The aim was to find the strain along [001] under uniaxial stress for which the density of TaVGe4 (Pmc2_1) equals 8.98 g/cm³ to within 0.01 g/cm³. To this end, r2SCAN calculations were run with VASP. No runs can be carried out except at -1, 0, +1 and +2 %.

The first run, at 0 %, gave 9.02 g/cm³. So far the result is too high. It is known that stretching a crystal usually lowers its density. Accordingly, +1 % is chosen as the next setting, and 8.98 g/cm³ is obtained. This lies within the tolerance, and the search is ended.